The question here is at which biaxial strain in the (11-20) plane the volume per atom of Ge (P6_3/mmc) reaches 24.0 Å³, within 0.1 Å³. It is answered with r2SCAN calculations in VASP 6.6.1. For this question the available runs cover 0, +1.5, +3 and +4.5 % only.

The opening run is made at 0 % and comes out at 22.8 Å³. The value so far is too low, and since stretching a crystal usually gives it more volume, the next setting to try is +1.5 %, which gives 23.4 Å³.

Taking a straight line through the previous two runs, the target falls at about +3.0 %, and the closest setting that can be used, +3 %, produces 24.0 Å³. With this the result falls inside the tolerance, so no further runs are needed.